Using r2SCAN+rVV10 in VASP, we will search for the biaxial strain in the (0001) plane at which the minimum direct gap of ScAlGa2O6 (R3) comes to 4.80 eV, allowing a deviation of 0.05 eV. Before these calculations, the crystal structures had been relaxed with PBE. In this tutorial, the only settings we can run are -3, -1.5, 0, +1.5 and +3 %.

The first calculation, at 0 %, gives 4.42 eV.

Too low so far. One run is not enough to tell the direction, so the next calculation is at +3 %, giving 3.69 eV.

Using a straight line through the two latest results, the estimate is about -1.6 %. The closest setting we can use is -1.5 %, and it yields 4.63 eV.

A straight line through the last two runs reaches the target at about -2.3 %. The nearest available setting is -3 %, which gives 4.78 eV.

Here the result matches the target of 4.80 eV within the tolerance, and the search ends.